Among 14 crystals of space group P-3m1, I am looking for one with a volume per atom of 22.75 Å³, within 0.40 Å³. I calculate the volume per atom one candidate at a time with LDA in GPAW.

The candidates are listed below with their known values of mean atomic mass.

| candidate | mean atomic mass (u) |
|---|---|
| Ta3SiB2 | 98.76 |
| BaMn2P2 | 61.83 |
| Y2O3 | 45.16 |
| SrCd2As2 | 92.46 |
| Ba2TiVS6 | 56.58 |
| NbSeS | 67.98 |
| Sn3SeS2 | 83.20 |
| Ge3SeS2 | 60.16 |
| CaZn2P2 | 46.56 |
| BeS | 20.54 |
| Sn3C | 92.04 |
| Nb2CS2 | 52.39 |
| YAl2Si2 | 39.81 |
| Pb3SeS2 | 127.45 |

For crystals of space group P-3m1, the volume per atom is mostly larger where the mean atomic mass is higher, according to earlier results. This guided my choice.

I started with BaMn2P2. Its volume per atom comes out as 17.95 Å³. Since the result is too low, I moved to Sn3C, whose mean atomic mass is higher at 92.04 u. The result is 22.76 Å³. This is the crystal I was looking for, so the search ends after two runs.